**Finding the strain along [100] under uniaxial stress that gives CeRu2Si2 (I4/mmm) a target mean nearest-neighbour distance**

The task is to find the strain along [100] under uniaxial stress at which CeRu2Si2 (I4/mmm) has a mean nearest-neighbour distance of 2.510 Å, to within 0.001 Å. The calculations use PBEsol in VASP. We can only run the calculation at the following settings: -3, -2, -1 and 0 %.

The starting run at -1 % comes out at 2.520 Å.

The current value is too high, and since stretching a crystal usually moves its atoms apart, we choose -2 % for the next run. It yields 2.511 Å. This is close enough to 2.510 Å, so the search is complete after two runs.